The question is which of 11 crystals that contain rhodium reaches a density of 7.6 g/cm³, with a tolerance of 0.4 g/cm³. LDA calculations in VASP 6.6.1 test one candidate at a time.

The mean atomic mass of each candidate is already known:

```
candidate,structure,mean atomic mass (u)
MgRh2O4,spinel,42
Pt5Rh3,I4/mmm,161
Rh3Ir,P-6m2,125
Al2RhIr,Heusler,87
CoRh,Pmmn,81
Nb3AlRhMo3,Pmm2,87
TaAl2Rh,P4/mmm,84
Al3RhN,Pm-3m,40
PtRh3,I4/mmm,126
Fe3Rh,R-3m,68
TaCo2Rh,P4/mmm,100
```

For crystals that contain rhodium, earlier results show that the density is mostly higher when the mean atomic mass is higher, so the next candidate is chosen with that in mind. The search starts with CoRh, which gives 11.4 g/cm³. Since the value is too high, MgRh2O4 follows, with its lower mean atomic mass of 42 u. The result is 6.5 g/cm³. That is too low, so a crystal with a higher mean atomic mass comes next: Fe3Rh, with 68 u. It gives 9.6 g/cm³. No untried candidate has a mean atomic mass between 42 u and 68 u, which is where the results so far and the search rule put the wanted crystal. The search therefore stops. Its closest result was 6.5 g/cm³, for MgRh2O4.